We looked for the pressure at which the band gap of Na3Y3Se5S (Cm) comes to 3.50 eV, give or take 0.01 eV. All runs were done with PBE0@PBE in GPAW 26.7.0. For the structures, we relied on a prior relaxation with r2SCAN. We only have calculations at 0, 1, 2 and 4 GPa, so those are the settings to choose from.

The first run, at 0 GPa, gives 3.60 eV. An extreme setting was tried first. The value there is too high. Only one direction is left open. Setting 1 GPa is run next. It yields 3.55 eV.

The last two points, joined by a straight line, hit the target at about 2.0 GPa. At 2 GPa, the nearest setting on offer, the result is 3.49 eV. That result is within the tolerance, which ends the search.